Finding the crystal among crystals of two elements with the wanted elastic constant C13

Which of these 10 crystals of two elements has an elastic constant C13 of 34.8 GPa, within 1.0 GPa? We calculate the elastic constant C13 one candidate at a time with LAK in VASP 6.6.1.

We already have the volume per atom for all candidates from earlier work, as follows.

| candidate | structure | volume per atom (Å³) |
|---|---|---|
| Si3Sn | P-4m2 | 24.049 |
| Mg3As2 | P-3m1 | 21.387 |
| SiGe | R-3m | 22.048 |
| Si3Ge | P-4m2 | 21.223 |
| Mg3Sb2 | P-3m1 | 26.858 |
| AlP | wurtzite | 20.772 |
| GaSb | wurtzite | 30.767 |
| InP | wurtzite | 26.732 |
| GaP | wurtzite | 21.007 |
| AlSb | wurtzite | 30.779 |

In earlier results for crystals of two elements, those with a larger volume per atom have tended to show a lower elastic constant C13, and we use that to choose the next candidate.

Starting with Si3Sn, we get an elastic constant C13 of 48.1 GPa. To bring the value down to the target, we chose a crystal with a larger volume per atom, namely Mg3Sb2 at 26.858 Å³. The result is 18.0 GPa. Too low. Going to a smaller volume per atom, we tried InP (26.732 Å³) and got 34.7 GPa. So this is the crystal we were looking for, and the search ends after three runs.